## Search over thickness of a film with (100) faces for a wanted electron affinity of Zn5Te4Se (I-4)

Runs with PBEsol in Quantum ESPRESSO were made to find the thickness of a film with (100) faces at which Zn5Te4Se (I-4) had an electron affinity of 4.11 eV, within 0.02 eV. Calculations could be carried out only at 4.7, 9.5, 14.2 and 18.9 Å.

At 14.2 Å, the first run gave 4.04 eV. As the value fell short of the target and one run could not show the direction, a second run was made at 9.5 Å. It returned 3.90 eV.

As the result had moved away from the target, the direction was reversed and 18.9 Å was tried. It gave 4.10 eV. With the result within the tolerance around the target of 4.11 eV, the search was complete after three runs.